Finding the strain along [001] under uniaxial stress that gives ZnSnP2 (I-42d) a wanted volume per atom

Question: what strain along [001] under uniaxial stress gives ZnSnP2 (I-42d) a volume per atom of 22.30 Å³, within 0.01 Å³? Runs at several settings with PBEsol in the unnamed code answer it. Possible runs are restricted to the settings -0.8, 0, +0.8 and +1.6 %.

We start at 0 % and obtain 22.28 Å³. So far the result is too low. From physics we know that stretching a crystal usually gives it more volume. Following that, the next run is at +1.6 %, which gives 22.40 Å³. Since the results at 0 % and +1.6 % bracket the target, we try +0.8 %, which lies in between, and get 22.34 Å³. Settings 0 % and +0.8 % are neighbours, and their results bracket 22.30 Å³. Neither is close enough. The nearest result comes from 0 % (22.28 Å³). Linear interpolation puts the target near +0.27 %.